### HfSnO4 (Cmmm): setting the mean nearest-neighbour distance by varying the shear strain between [010] and [001]

At which shear strain between [010] and [001] does the mean nearest-neighbour distance of HfSnO4 (Cmmm) come to 2.088 Å, within 0.001 Å? This was determined from PET-OMat-S calculations in UPET 0.3.1. Runs can only be performed at the following settings: 0, +1.5, +3 and +4.5 %.

Starting at +3 %, the result is 2.083 Å. This is too low, and from one run the direction to go is not known, so a second run is made at +1.5 %. It gives 2.087 Å. The target of 2.088 Å is thus met within tolerance, and the search stops here.